**The minimum direct gap of Ta2NbVO10 (Pm) as a function of strain along [100] under uniaxial stress**

At which strain along [100] under uniaxial stress does the minimum direct gap of Ta2NbVO10 (Pm) come to 1.61 eV, within 0.01 eV? I answered this with PBE calculations in SIESTA. Before these calculations, the crystal structures were relaxed with r2SCAN. Runs can be done at 0, +1, +2 and +3 % and at no other setting.

The search began at 0 %, with a result of 1.56 eV. My first run used a setting at one end of the available range, and its value was already too low. That left only the settings on one side, so I ran +1 % next, which gave 1.59 eV. A straight line through the last two runs reaches the target at about +1.7 %. The nearest setting available is +2 %, and it gave 1.62 eV. Since this lies within the tolerance, no further runs were needed. The search took three runs in total.